Finding the pressure that gives BaAl4 (I4/mmm) a target density

I wanted to find the pressure at which BaAl4 (I4/mmm) has a density of 3.55 g/cm³, give or take 0.02 g/cm³, and used PET-OMat-S in UPET 0.3.1 to get there. For this I'm restricted to runs at 0, 2, 4 and 6 GPa.

At 0 GPa the first calculation gives 3.43 g/cm³. So far the value is too low. We know that pressure raises the density, so the next setting I tried was 2 GPa. It gave 3.56 g/cm³. That falls inside the tolerance, and the search took two runs in total. For exactly 3.55 g/cm³, interpolation between the runs gives about 1.85 GPa.